## Solution: tuning the volume per atom of Mg2Ni (P6_222) through the pressure

I want the pressure at which Mg2Ni (P6_222) has a volume per atom of 15.934 Å³, to within 0.200 Å³. To find it, I run PBE calculations in VASP. I can only carry out calculations at 0, 5, 10, 15 and 20 GPa and at no other setting.

My first calculation is at 15 GPa, and the result is 14.582 Å³. So far the value is too low. From physics, pressure lowers the volume per atom. I therefore continue with 5 GPa, and the result is 16.057 Å³. With this I have met the target of 15.934 Å³ after two runs. If I interpolate between the runs, the value 15.934 Å³ falls at about 5.83 GPa.